**The pressure at which ZrTiO4 (P2_1/m) reaches a target minimum direct gap**

Runs with PBE in VASP 6.6.1 are used to find the pressure at which ZrTiO4 (P2_1/m) has a minimum direct gap of 2.82 eV, to within 0.01 eV. Calculations are available only at the following settings: 0, 2.5, 5 and 10 GPa.

At 0 GPa, the first run yields 2.80 eV. With the first value too low at an end of the available range, all remaining settings lie on one side of it. Next comes 2.5 GPa, at which the result is 2.83 eV. The run at 2.5 GPa gives 2.83 eV, which lies within the tolerance. The search ends here, after two runs.